The thickness of a film with (10-10) faces at which the mean nearest-neighbour distance of HfN (NiAs type) reaches 2.1923 Å, within 0.0020 Å, was sought by calculations at the PET-OMAD-S level with UPET 0.3.1. Calculations can be performed only at the following settings: 5.5, 8.2, 10.9 and 13.6 Å.

The starting point was 13.6 Å, for which 2.2127 Å was found. A value above the target was obtained in the first run, which used a setting at one end of the range. The search is therefore continued on the one remaining side, with 10.9 Å. The result is 2.2037 Å.

Although the change was in the right direction, it was insufficient. A run at 8.2 Å, further on, yielded 2.1921 Å. The tolerance is met, and the search is concluded with three runs in total.